Calculations with vdW-DF-cx, run in SIESTA, are used here to find which of 10 crystals that contain scandium has a formation energy of −1.02 eV/atom, within a tolerance of 0.06 eV/atom, testing one candidate at a time.

The starting point is the mean nearest-neighbour distance of each candidate, which earlier calculations have already supplied:

| candidate | mean nearest-neighbour distance (Å) |
|---|---|
| Sc2I3Br3 (R3) | 2.729 |
| Sc4GeTe7 (P-3m1) | 2.880 |
| Sc5In2N7 (C2/m) | 2.224 |
| ScGaCu2O4 (P-3m1) | 1.901 |
| YScIn2N4 (R3m) | 2.324 |
| ScPdAs (half-Heusler) | 2.639 |
| ScAlIn2N4 (Cmmm) | 2.202 |
| Sc2AlSb3 (P-6m2) | 2.913 |
| Sc2SnTe4 (R-3m) | 2.878 |
| Sc4AlInN6 (Cm) | 2.191 |

For crystals that contain scandium, earlier results suggest a useful rule: where the mean nearest-neighbour distance is larger, the formation energy is mostly higher too. This helps decide which candidate to try. First in line is Sc2SnTe4, with a result of −0.38 eV/atom. To bring the value down toward the target, we take ScPdAs, with a smaller mean nearest-neighbour distance of 2.639 Å. Its result is −1.05 eV/atom. The value now falls within the accepted range around the target, so this is the crystal the search was after.